Calculations with PBE in VASP 6.6.1, one candidate at a time, should find which of 12 crystals that contain aluminium has a volume per atom of 8.38 Å³ within 1.00 Å³.

Each candidate comes with a known mean atomic mass, as listed below:

```
candidate	structure	mean atomic mass (u)
Al3Si2N3	Pmm2	22.4
Ba2Al	antifluorite	100.5
Al4Ni3Pd	I4/mmm	48.8
Ca2AlO	P-4m2	30.8
AlGa3Sb2	P3m1	79.9
Al2BP3	P3m1	26.3
AlH2	P-3m1	9.7
Ba2Al	cubic Laves	100.5
TaAl5B	P-6m2	46.7
Al3N	Pm-3n	23.7
AlIn3As4	I-42m	83.9
AlSi2	P-4m2	27.7
```

The choice follows a trend from earlier results for crystals that contain aluminium: those with a higher mean atomic mass mostly have a larger volume per atom. For AlIn3As4, the first candidate, the calculated volume per atom is 27.98 Å³. Since the value is too high, we choose AlSi2, with a lower mean atomic mass of 27.7 u. The calculation gives 17.17 Å³. The result lies above the target. We therefore turn to AlH2, whose mean atomic mass of 9.7 u is lower, and obtain 8.32 Å³. This value meets the target of 8.38 Å³, so the search has found its crystal.